Ionisation energy among films that contain gallium

Task: pick out, from 10 films that contain gallium, one with an ionisation energy of 5.331 eV (within 0.060 eV). The ionisation energy comes from PBEsol runs in VASP, one crystal per run. Each candidate's band gap is already known from earlier work. Here they are.

\begin{tabular}{lrrr}
\hline
candidate & crystal structure & film & band gap (eV) \\
\hline
Ga5In2N7(110) & – & 11 Å, In at the surface & 0.2 \\
Ga5SbAs2P2(010) & Cm & 8.0 Å & 0.9 \\
AlGa3InP5(11-20) & R3m & 3.9 Å & 1.8 \\
GaB2N3(100) & Imm2 & 8.2 Å & 2.1 \\
AlGaInN3(11-20) & P3m1 & 6.5 Å & 1.2 \\
Al2Ga2SbAsP2(010) & Cm & 4.0 Å & 1.7 \\
ScGaO3(11-20) & R3c & 5.2 Å & 2.9 \\
La2AlGaO6(100) & I4/m & 8.1 Å & 3.2 \\
GaAgTe2(110) & I-42d & 4.4 Å & 1.8 \\
ScAlGaN3(11-20) & P3m1 & 8.1 Å & 1.8 \\
\hline
\end{tabular}

For films that contain gallium, earlier results link band gap and ionisation energy. Where the band gap is larger, the ionisation energy is mostly higher too. That steers the search.

We begin with GaB2N3(100). It gives 5.859 eV.

A smaller band gap should bring the value down. So we try AlGaInN3(11-20), at 1.2 eV. The result is 5.490 eV.

A straight line through the last two results puts the target at a band gap of about 0.8 eV. Of the candidates left, Ga5SbAs2P2(010) comes nearest, at 0.9 eV, and it gave 4.997 eV.

After three runs, the search stops without finding the crystal. The results and the guiding rule point to a band gap between 0.9 eV and 1.2 eV. No candidate left untried lies in that interval. The nearest was AlGaInN3(11-20), with 5.490 eV.